# Finding the strain along [1-100] under uniaxial stress that gives MoSe2 (P6_3/mmc) a chosen density

At which strain along [1-100] under uniaxial stress does the density of MoSe2 (P6_3/mmc) come to 6.82 g/cm³, within 0.01 g/cm³? The following runs with rev-vdW-DF2 in VASP 6.6.1 settle this. Calculations are available only at the following settings: 0, +0.8, +1.6 and +2.4 %.

Our first setting is 0 %. The result is 6.86 g/cm³.

The next run uses +0.8 %. It was chosen because the value so far is too high and because stretching a crystal usually lowers its density. The result is 6.82 g/cm³. The result is within the tolerance, which ends the search.